This entry seeks a crystal with a Fermi velocity of 4.86 ×10⁵ m/s, within 0.10 ×10⁵ m/s, among 8 crystals that contain titanium. Each candidate is calculated in turn with rSCAN, using Quantum ESPRESSO. The calculations start from structures relaxed beforehand with PBEsol. Each candidate's mean atomic mass, known beforehand, is given in the table below.

| candidate | mean atomic mass (u) |
|---|---|
| Ti2CN (P4/mmm) | 30.44 |
| Ti2PdPt (Pmm2) | 99.31 |
| TiTa (Cmmm) | 114.41 |
| TiSi2 (I4/mmm) | 34.68 |
| TiSi (NiAs type) | 37.98 |
| TiN (rock salt) | 30.94 |
| TiMo2 (Fmmm) | 79.92 |
| Ti2AuPd (Pmm2) | 99.78 |

Earlier results for crystals that contain titanium show that those with a higher mean atomic mass mostly have a lower Fermi velocity. This guides the choice of candidate.

The first calculation, for Ti2AuPd, yields 3.01 ×10⁵ m/s.

With the result below the target, TiMo2 follows, having a mean atomic mass of 79.92 u, which is lower. Its result is 4.91 ×10⁵ m/s.

With 4.91 ×10⁵ m/s, TiMo2 satisfies the target of 4.86 ×10⁵ m/s, after two runs.